**Bi2SeO2 (I4/mmm): biaxial strain in the (001) plane required for a given minimum direct gap**

Problem: at which biaxial strain in the (001) plane does the minimum direct gap of Bi2SeO2 (I4/mmm) reach 1.33 eV, within 0.02 eV? Calculations with RPBE in GPAW answer this. Before these calculations, the structures were relaxed with PBEsol. Runs can be carried out at -1.6, -0.8, 0, +0.8 and +1.6 % and at no other setting.

The search begins at 0 %, where the value is 1.56 eV. Since the value exceeds the target and one run gives no direction, the next run is at +0.8 %. The result is 1.45 eV. Fitting a straight line to the last two runs gives roughly +1.67 %. The closest setting is +1.6 %, where the value is 1.34 eV. The deviation from the target 1.33 eV is within the tolerance. The search ends here.